Screening crystals of space group R-3m for a wanted shear modulus

Target: a shear modulus of 160.68 GPa, within 7.00 GPa, for one of 13 crystals of space group R-3m. Calculations are done one at a time with PET-OMAD-S in UPET 0.3.1.

From previous calculations, the formation energy of each candidate is listed below.

\begin{tabular}{lr}
\hline
candidate & formation energy (eV/atom) \\
\hline
Sr2TlCdHg4 & -0.430 \\
Mg4GaSb & -0.239 \\
YSc6N7 & -2.046 \\
Sc2AlGa3 & -0.553 \\
Li3In2 & -0.333 \\
Nb4VC5 & -0.584 \\
MgCdSe2 & -0.846 \\
Sc8AlInN10 & -1.768 \\
KLuS2 & -1.751 \\
Ti2TaB6 & -1.024 \\
LuHf2B6 & -0.907 \\
Sc2GaIn2N5 & -0.773 \\
Hf2AsC & -0.994 \\
\hline
\end{tabular}

Earlier results for crystals of space group R-3m show that those with a higher formation energy mostly have a lower shear modulus. This guides the choice.

Run 1 is Hf2AsC. Result: 100.30 GPa. To bring the value up, KLuS2 is chosen (formation energy -1.751 eV/atom, lower). Result: 19.27 GPa. Contrary to the guide, KLuS2 gives a result further from the target. The search goes on with the formation energy as a rough pointer only. To bring the value up, YSc6N7 is chosen (formation energy -2.046 eV/atom, lower). Result: 157.29 GPa. Match found. The search ends with this crystal.